This section describes a search among 13 crystals that contain sodium for a Young's modulus of 36 GPa (tolerance 2 GPa). Candidates were calculated sequentially with vdW-DF-cx in SIESTA.

The mean nearest-neighbour distance of each candidate, as known from earlier calculations, is listed in the table below.

| candidate | structure | mean nearest-neighbour distance (Å) |
|---|---|---|
| Na4BrF3 | Pm-3m | 2.610 |
| Na2BrF | P4/mmm | 2.768 |
| Na4Br3F | Pm-3m | 2.904 |
| NaLi2As | Heusler | 2.806 |
| Na2MgHg | P6_3/mmc | 2.966 |
| KNaAl2Te4 | I422 | 2.876 |
| NaGa2TlTe4 | I422 | 2.873 |
| Rb2NaYF6 | Fm-3m | 2.377 |
| Cs2NaYF6 | Fm-3m | 2.404 |
| Na3LiH4 | Pm-3m | 2.361 |
| NaBr | rock salt | 3.000 |
| NaLi2P | Heusler | 2.731 |
| NaF | rock salt | 2.356 |

Previous results for crystals that contain sodium show a general tendency for the Young's modulus to be lower when the mean nearest-neighbour distance is larger, and candidates were chosen with this in mind.

1. The first calculation, for NaLi2P, yields a Young's modulus of 68 GPa.
2. As the result exceeds the target, we turned to NaBr, whose mean nearest-neighbour distance is larger (3.000 Å). The calculated value is 30 GPa.
3. Joining the last two points by a straight line suggests a mean nearest-neighbour distance of roughly 2.958 Å. We therefore calculated Na2MgHg (2.966 Å), the closest of those left, obtaining 18 GPa.
4. The result for Na2MgHg moved away from the target, contrary to the rule of thumb, so the mean nearest-neighbour distance is evidently not the only factor. As the result falls short of the target, we turned to NaLi2As, whose mean nearest-neighbour distance is smaller (2.806 Å). The calculated value is 55 GPa.
5. The last two results, connected by a straight line, point to a mean nearest-neighbour distance of around 2.888 Å. Of those remaining, KNaAl2Te4 lies nearest at 2.876 Å and yields 37 GPa.

This is the crystal sought, identified after five runs.